Question: which of 12 aluminium vacancies has a defect formation energy of 7.8 eV, within 0.4 eV? The defect formation energy is calculated with PBE in the unnamed code, one candidate at a time. Each candidate's maximum shift of a host atom, as found in earlier calculations, is given in the table.

| candidate | crystal structure | defect | max. shift of a host atom (Å) |
|---|---|---|---|
| TiAl6Mo | C2/m | Al vacancy (next to 8 Al, 2 Mo and 2 Ti), cell of 23 atoms | 0.105 |
| Al2Os | I4/mmm | Al vacancy, −1.6% biaxial strain in the (001) plane, cell of 26 atoms | 0.174 |
| Al2In2AsP3 | Amm2 | Al vacancy (next to 2 As and 2 P), cell of 31 atoms | 0.248 |
| Be2Al3GaO8 | Pm | Al vacancy (site 1 of 3), cell of 41 atoms | 0.264 |
| Al5As3P2 | R3m | Al vacancy (site 3 of 5), cell of 69 atoms | 0.177 |
| Sc3AlN4 | C2/m | Al vacancy, cell of 31 atoms | 0.191 |
| TaNbAl2O8 | Pnc2 | Al vacancy (site 2 of 2), cell of 47 atoms | 0.251 |
| AlIn2As3 | P3m1 | Al vacancy (site 1 of 2), cell of 47 atoms | 0.164 |
| Al5Mo | R-3c | Al vacancy (next to 9 Al and 3 Mo), cell of 47 atoms | 0.135 |
| AlNi | R-3m | Al vacancy, cell of 31 atoms | 0.068 |
| Ti2AlN3 | C2/m | Al vacancy, cell of 35 atoms | 0.169 |
| Al5GaAs6 | Pmm2 | Al vacancy (site 2 of 3), cell of 23 atoms | 0.239 |

Guide: among aluminium vacancies, earlier results link a larger maximum shift of a host atom with a higher defect formation energy in most cases.

The search starts with the Al vacancy in Al2Os, which gives 2.3 eV. To raise the result, the next crystal has a larger maximum shift of a host atom: the Al vacancy in Be2Al3GaO8, 0.264 Å, giving 11.9 eV. Drawing a straight line through the last two results gives a maximum shift of a host atom of about 0.226 Å. The closest remaining crystal is the Al vacancy in Al5GaAs6, at 0.239 Å, with 3.7 eV. Linear estimate from the last two results: maximum shift of a host atom about 0.252 Å. The nearest remaining candidate, the Al vacancy in TaNbAl2O8 at 0.251 Å, gives 11.5 eV. The value exceeds the target, so the choice moves to a smaller maximum shift of a host atom. The Al vacancy in Al2In2AsP3 (0.248 Å) gives 4.2 eV. After five runs, the search ends without a match. The results so far and the rule that guided the search put the wanted maximum shift of a host atom between 0.248 Å and 0.251 Å, but no untried candidate falls in that range. The closest result was that of the Al vacancy in Al2In2AsP3, at 4.2 eV.